We searched 17 crystals of three elements for a minimum direct gap of 6.071 eV within 0.200 eV, calculating one candidate at a time with HSE06@PBE in GPAW. These calculations use structures relaxed with r2SCAN.

Candidates and their mean atomic mass, known beforehand:

\begin{tabular}{lr}
\hline
candidate & mean atomic mass (u) \\
\hline
Cd3TeSe2 (P6\_3mc) & 103.8 \\
NaNbO3 (R-3) & 32.8 \\
Zn5PbS6 (P3m1) & 60.5 \\
Zr3HfO8 (P4/mmm) & 48.3 \\
LaBi3O8 (Cm) & 74.5 \\
MgZn2O3 (I-4m2) & 33.8 \\
NbSbO4 (Pnna) & 46.4 \\
GeSnSe2 (Cmc2\_1) & 87.3 \\
LiGaSe2 (I-42d) & 58.7 \\
Ga5In3N8 (P3m1) & 50.3 \\
CsICl2 (R-3m) & 82.7 \\
SiSn3O8 (C2/m) & 42.7 \\
PbTeO3 (P2\_1/m) & 76.6 \\
Cs2PdCl6 (Fm-3m) & 65.0 \\
Pb6Te5Se (P-3m1) & 163.3 \\
Al3GaSe6 (Cm) & 62.4 \\
MgZn3O4 (Cm) & 35.6 \\
\hline
\end{tabular}

For crystals of three elements, earlier results mostly pair a higher mean atomic mass with a smaller minimum direct gap, and this guides the search. Starting with Pb6Te5Se, the minimum direct gap comes out as 1.002 eV. Below the target, hence LiGaSe2 next, whose mean atomic mass of 58.7 u is lower. Result: 3.066 eV. Since the value is too low, we pick NaNbO3 with its lower mean atomic mass (32.8 u) and obtain 6.104 eV. This lies close enough to the target of 6.071 eV, which makes this crystal the answer.